## Point defects in crystals that contain lithium: matching a target defect formation energy

Among 15 point defects in crystals that contain lithium, one with a defect formation energy of 4.90 eV is sought. The tolerance is 0.40 eV. Candidates are calculated one after the other with PET-OMat-S in UPET 0.3.1.

For each candidate, the outward shift of the neighbours is known from previous calculations. The table collects these values.

\begin{tabular}{lrrr}
\hline
candidate & crystal structure & defect & mean outward shift of neighbours (Å) \\
\hline
LiMg7 & P-6m2 & Mg-on-Li antisite, +0.5\% biaxial strain in the (0001) plane, cell of 48 atoms & 0.0 \\
Li6VCl8 & Fm-3m & Cl vacancy (6-fold site), cell of 29 atoms & 0.2 \\
LiCu3 & I4/mmm & Cu vacancy (site 2 of 2), cell of 31 atoms & 0.0 \\
KNaLi2Se2 & P4mm & Na-on-K antisite, cell of 24 atoms & 0.0 \\
LiSc2Co & Heusler & Sc-on-Li antisite, cell of 32 atoms & 0.1 \\
Li3Sb & Fm-3m & Sb vacancy, cell of 31 atoms & -0.1 \\
KLiHfN2 & P-4m2 & Hf vacancy, cell of 29 atoms & 0.4 \\
NaLiTa2O4 & P-3m1 & Na-on-Li antisite, −0.8\% biaxial strain in the (0001) plane, cell of 32 atoms & 0.1 \\
LiHg3 & P6\_3/mmc & Hg vacancy, cell of 23 atoms & -0.1 \\
LiTaO3 & R-3 & Ta vacancy, cell of 39 atoms & 0.3 \\
Li3SbTe4 & P-43m & Li vacancy, cell of 31 atoms & 0.1 \\
Li2CdAu & Heusler & Au-on-Li antisite, cell of 32 atoms & 0.1 \\
BaLiAgGeSe4 & I-4 & Se-on-Ge antisite, cell of 32 atoms & 0.2 \\
LiSb & P4/mmm & Sb-on-Li antisite, cell of 32 atoms & 0.1 \\
LiF & rock salt & Li vacancy, cell of 31 atoms & 0.1 \\
\hline
\end{tabular}

Earlier results for point defects in crystals that contain lithium show a trend. Those with a larger outward shift of the neighbours mostly have a higher defect formation energy. This guides the choice. The rule applies only to point defects in crystals that contain lithium. A first calculation for the Na-on-Li antisite in NaLiTa2O4 gives 1.04 eV. Too low. The next pick is the Cl vacancy in Li6VCl8, whose outward shift of the neighbours is larger, at 0.2 Å. The result is 4.71 eV. It matches the target of 4.90 eV. The search stops after two runs.